A search for maximum zone-centre phonon frequency without LO shift among crystals that contain titanium

Which of 12 crystals that contain titanium has a maximum zone-centre phonon frequency without LO shift of 839.21 cm⁻¹, within 20.00 cm⁻¹? The maximum zone-centre phonon frequency without LO shift is calculated with PET-MAD-S 1.6 in UPET 0.3.1, one candidate at a time. For every candidate, earlier calculations provide the mean nearest-neighbour distance, listed below.

| candidate | structure | mean nearest-neighbour distance (Å) |
|---|---|---|
| TiAl5Ru6 | Cmmm | 2.587 |
| Ti2WMoO8 | Cm | 1.859 |
| ZrHf2TiN4 | I-4m2 | 2.226 |
| Ti2Nb2CN3 | Cmmm | 2.145 |
| HfTiTe4 | Pc | 2.823 |
| TiWN | P3m1 | 2.092 |
| TiTaSi2 | Immm | 2.570 |
| TiWSiC | R3m | 2.236 |
| Hf2TiNbC4 | C2/m | 2.237 |
| Ti4C3N | Pm-3m | 2.158 |
| TiTaAlRu | P4mm | 2.693 |
| Ti5C2N3 | R-3m | 2.129 |

In earlier results for crystals that contain titanium, a lower maximum zone-centre phonon frequency without LO shift mostly came with a larger mean nearest-neighbour distance, so the mean nearest-neighbour distance serves as a guide.

The search opens with TiTaSi2, and the result is 387.31 cm⁻¹.

Since the value falls short, we turn to Ti2WMoO8, with a smaller mean nearest-neighbour distance of 1.859 Å. The result is 831.35 cm⁻¹.

This crystal fits the target, and the search ends here.